## Matching a wanted elastic constant C11 within a set of crystals that contain scandium

Which of 9 crystals that contain scandium has an elastic constant C11 of 61 GPa, within 10 GPa? The elastic constant C11 is calculated for one candidate at a time, with PET-OMat-S in UPET. Earlier calculations give the mean nearest-neighbour distance of each candidate. The table lists these values.

| candidate | structure | mean nearest-neighbour distance (Å) |
|---|---|---|
| ScAuTe2 | R3m | 2.7735 |
| NaLi6Sc | R-3m | 2.9903 |
| Li6LaSc | R-3m | 2.9283 |
| ScAlGa2N4 | P-4m2 | 1.9730 |
| ScCdSi | P-6m2 | 2.7523 |
| ScGa3C3 | P-6m2 | 2.0312 |
| ScTiInC | P-6m2 | 2.4259 |
| Sc3HfRu8 | R3m | 2.7303 |
| La2ScFeO6 | R-3 | 2.0898 |

For crystals that contain scandium, earlier results link the mean nearest-neighbour distance and the elastic constant C11. A larger mean nearest-neighbour distance mostly means a lower elastic constant C11. The choice of candidates follows this rule.

The search begins with ScAuTe2. Its elastic constant C11 is 40 GPa. The result is below the target. The next choice is Sc3HfRu8, with a smaller mean nearest-neighbour distance of 2.7303 Å. It gives 285 GPa. Since the value is too high, we move to a larger mean nearest-neighbour distance. The candidate is ScCdSi (2.7523 Å), which gives 99 GPa. The search is complete, and it found nothing. Following the search rule, the wanted crystal should have a mean nearest-neighbour distance from 2.7523 Å to 2.7735 Å. Not one of the untried candidates lies in this span. Over three runs, the closest value was 40 GPa, for ScAuTe2.